# Searching films with (110) faces for a given ionisation energy

The task in this entry is to find, among 11 films with (110) faces, one whose ionisation energy is 6.25 eV within 0.05 eV. Each candidate is calculated separately with revPBE in GPAW. Before these calculations I relaxed the crystal structures with a different method, PBEsol.

For each candidate, the table gives its band gap from earlier calculations.

```
candidate     crystal structure                    film  band gap (eV)
ScInN2(110)              P4/mmm                   9.1 Å           0.15
ZnSe(110)                     –  8 Å, Se at the surface           2.05
Zn2SeO(110)                   –   8 Å, O at the surface           0.64
NiS2(110)                  Pa-3                   3.9 Å           0.17
CsCl(110)             CsCl type                   5.8 Å           4.37
GaP(110)            zinc blende                   7.7 Å           1.31
NaCl(110)             rock salt                  15.8 Å           4.55
CdGeAs2(110)                  –  8 Å, As at the surface           0.61
ZrO2(110)              I4_1/amd                   8.5 Å           3.45
AgGaS2(110)               I-42d                  10.0 Å           1.79
Zn2TeSe(110)                  –  8 Å, Te at the surface           1.81
```

Earlier results for films with (110) faces show that those with a larger band gap mostly have a higher ionisation energy, and I use this to guide the choice. A first calculation, for NiS2(110), gives an ionisation energy of 5.34 eV. The result stays under the target, so the next candidate should have a larger band gap. For ZnSe(110), with 2.05 eV, I get 5.59 eV. To bring the value up I take ZrO2(110), whose band gap of 3.45 eV is larger. It yields 6.23 eV. This crystal fits 6.25 eV, and it ends the search after three runs.